Finding a crystal with a chosen minimum direct gap among crystals of space group C2/c

The search covers 13 crystals of space group C2/c. Its aim is a minimum direct gap of 1.8 eV, within 0.2 eV. Each step is one calculation with PBE in VASP 6.6.1.

The candidates and their known mean atomic masses are listed below.

| candidate | mean atomic mass (u) |
|---|---|
| CO2 | 14.7 |
| LiAuO2 | 59.0 |
| Al2SiO5 | 20.3 |
| K3GaP2 | 41.5 |
| Cs3GaP2 | 88.4 |
| Li2HfO3 | 40.1 |
| Cu2Te | 84.9 |
| Rb3GaP2 | 64.7 |
| KSbS2 | 56.2 |
| Y2C2N4O | 30.4 |
| Li6Hf2S7 | 41.5 |
| Ca3Al2N4 | 25.6 |
| CaAg2O2 | 57.6 |

Earlier results for crystals of space group C2/c show a trend. Those with a higher mean atomic mass mostly have a smaller minimum direct gap. This guides the choice of candidate. The search starts with Cu2Te. The result is 0.3 eV. The value is too low. The search moves to a lower mean atomic mass. For Rb3GaP2, with 64.7 u, the result is 1.2 eV. If the last two results are joined by a straight line, the target corresponds to a mean atomic mass of roughly 51.2 u. Among those not yet calculated, KSbS2 (56.2 u) is nearest, and the result is 1.7 eV. With this result the search is complete after three runs. This crystal is the answer.